# Selecting a crystal with a prescribed minimum direct gap from crystals that contain lead

This section searches 14 crystals that contain lead for a minimum direct gap of 0.407 eV, with a tolerance of 0.100 eV. Each candidate is calculated in turn with rSCAN using VASP. The table below lists the formation energy of every candidate, taken from earlier calculations.

```
candidate          structure  formation energy (eV/atom)
TlPbI3      cubic perovskite                     -0.7567
Ti2SnPbO6                R-3                     -2.3355
ZrSnPb2O6               P4mm                     -2.2366
Nb2SnPb3O9                Pm                     -2.0939
Pb4Se3S                Pm-3m                     -0.6720
SrTi2PbO6             P4/mmm                     -3.0384
LiRePb2O6              Fm-3m                     -1.6420
NbPbNO2               P4/mmm                     -1.6512
BaTi2PbO6             P4/mmm                     -3.0130
Sn4PbTe5              I4/mmm                     -0.3078
HfSnPb2O6               P4mm                     -2.2884
CsPbBrCl2             P4/mmm                     -1.6829
La2SnPbO6                R-3                     -2.6450
Ba4PbO5                 I4/m                     -2.4779
```

For crystals that contain lead, earlier results indicate that the formation energy and the minimum direct gap mostly move in opposite directions: a higher formation energy tends to accompany a smaller value of minimum direct gap. The choice of candidates follows this.

The first candidate is Ti2SnPbO6, with a minimum direct gap of 2.154 eV. This result is too high, so the next candidate has a higher formation energy: TlPbI3, with -0.7567 eV/atom. It gives 1.583 eV. To bring the value down, the next candidate is Sn4PbTe5, with a higher formation energy of -0.3078 eV/atom. Its result is 0.301 eV. From a linear estimate, the target corresponds to a formation energy of about -0.3449 eV/atom. The search continues with Pb4Se3S, whose formation energy of -0.6720 eV/atom is nearest, and obtains 0.476 eV. This is the crystal that was looked for, and the search ends.